Calculations with PBE+D3(BJ) in VASP 6.6.1, made for one candidate at a time, are used to identify which of 10 sheets that contain selenium has an interlayer binding energy of 0.3323 J/m², within 0.0100 J/m². Known from earlier calculations, the layer spacing of the candidates is as follows.

```
candidate                     form  layer spacing (Å)
In2SeS      turned 180°, Se over S               8.94
WSeS        turned 180°, Se over W               6.25
Ga2TeSe    turned 180°, Te over Ga               8.17
InBiTe2Se  turned 180°, Te over In               9.82
PtSeS      turned 180°, Se over Se               5.20
SnTeSe     turned 180°, Te over Sn               6.24
ZrTeSe     turned 180°, Se over Te               6.99
SbAsTeSe2     parallel, Se over Se              10.43
HfTeSe     turned 180°, Te over Hf               6.52
InSbTeSe2     parallel, Te over Se              10.38
```

For sheets that contain selenium, earlier results indicate that the interlayer binding energy is mostly lower where the layer spacing is larger. This trend guides the choice. Calculation begins with Ga2TeSe, which gives 0.2983 J/m². Since the result falls short of the target, the next candidate is HfTeSe, with a smaller layer spacing of 6.52 Å. Its result is 0.3936 J/m². Joining the last two results by a straight line gives a layer spacing of roughly 7.58 Å for the target. With a layer spacing of 6.99 Å, ZrTeSe is the closest of those left, and its result is 0.3064 J/m². The search ended without a match. Based on the results gathered and the rule that guided the search, the wanted crystal was expected to have a layer spacing between 6.52 Å and 6.99 Å, yet none of the untried candidates fell within that range. The closest result was that of ZrTeSe, at 0.3064 J/m².